Which of 17 films with (001) faces has an ionisation energy of 4.921 eV, within 0.100 eV? The ionisation energy is calculated with HSE06 in VASP 6.6.1, one candidate at a time. All calculations used structures relaxed earlier with PBEsol. The band gap of each candidate, known from earlier calculations, is listed below.

```
candidate,crystal structure,film,band gap (eV)
MgO(001),rock salt,16.8 Å,5.0
LiAlO2(001),P4_12_12,7.8 Å,5.4
NaAsHF5(001),–,"8 Å, H at the surface",7.5
KF(001),rock salt,21.3 Å,6.7
SnS2(001),Fd-3m,7.8 Å,1.9
CdSb(001),Pbca,8.5 Å,1.2
CdS(001),rock salt,8.1 Å,0.9
PdPtTe4(001),P2_1/c,6.6 Å,0.6
Os3Te2Se4(001),–,"9 Å, Te at the surface",0.8
ZrTiO4(001),P2/c,7.6 Å,4.0
KCl(001),rock salt,15.6 Å,6.2
KSbO2(001),C2/c,9.2 Å,3.0
HfO2(001),P2_1/c,7.8 Å,5.9
ZrGeO4(001),I4_1/a,7.9 Å,5.6
Zn3W3S4O8(001),–,"7 Å, S at the surface",2.8
CuAgCl2(001),–,"11 Å, Cu at the surface",2.4
CsAgCl2(001),–,"14 Å, Ag at the surface",3.6
```

Earlier results for films with (001) faces show that a larger band gap mostly goes with a higher ionisation energy. This guides the choice of candidates.

The first candidate is KCl(001), with an ionisation energy of 7.215 eV. Too high. Next is a crystal with a smaller band gap: CuAgCl2(001), at 2.4 eV. It gives 6.512 eV. The value lies above the target, so Os3Te2Se4(001) is chosen for its smaller band gap, 0.8 eV. It yields 5.011 eV. That is close enough to the target, and this crystal is the one looked for.